The search covers 9 crystals that contain tin. Its aim is a bulk modulus of 138.21 GPa, within 5.00 GPa. Each step is one calculation with r2SCAN in the unnamed code.

Earlier calculations give the mean nearest-neighbour distance of each candidate. The table lists these values.

| candidate | structure | mean nearest-neighbour distance (Å) |
|---|---|---|
| Ge3SnSe8 | C2 | 2.38 |
| Sn5C3 | P-43m | 2.33 |
| Sr4GeSnO8 | C2/m | 2.09 |
| PbSnS2 | P4/mmm | 2.95 |
| SnC | wurtzite | 2.18 |
| GeSnO4 | I4_1/a | 1.83 |
| Cu2HgSnTeSeS2 | Cm | 2.42 |
| ZnSnO3 | R32 | 2.03 |
| Si3Sn | Fmm2 | 2.42 |

This search draws on earlier results for crystals that contain tin. In those, the bulk modulus was mostly lower when the mean nearest-neighbour distance was larger. The next candidate is chosen accordingly. The search starts with Ge3SnSe8. The result is 18.29 GPa. The value is too low. The search moves to a smaller mean nearest-neighbour distance. For GeSnO4, with 1.83 Å, the result is 196.10 GPa. The last two results, joined by a straight line, suggest a mean nearest-neighbour distance of about 2.01 Å. Among those left, ZnSnO3 (2.03 Å) is closest, and it gives 179.45 GPa. This is above the target. The next candidate should have a larger mean nearest-neighbour distance. The choice is SnC (2.18 Å), which gives 137.70 GPa. The crystal matches the target within the tolerance. No further candidates are needed.